At which biaxial strain in the (10-10) plane does the maximum zone-centre phonon frequency without LO shift of CuScO2 (R-3m) reach 683 cm⁻¹, within 4 cm⁻¹? This was determined by PBEsol calculations in VASP. Calculations are available only at 0, +1, +2 and +3 %.

Starting at 0 %, the calculation returns 693 cm⁻¹.

With the first run at the outermost setting and its value too high, only settings on the opposite side are left to consider. The next run, at +2 %, gives 656 cm⁻¹.

A linear estimate from the last two results places the target near +0.5 %, so the next run is made at +1 %, yielding 674 cm⁻¹.

The results for 0 % and +1 %, which are neighbours among the available settings, lie on opposite sides of 683 cm⁻¹, and neither is within the tolerance. The closest result is that of +1 %, namely 674 cm⁻¹. Drawing a straight line between the two results, the target is met at about +0.5 %.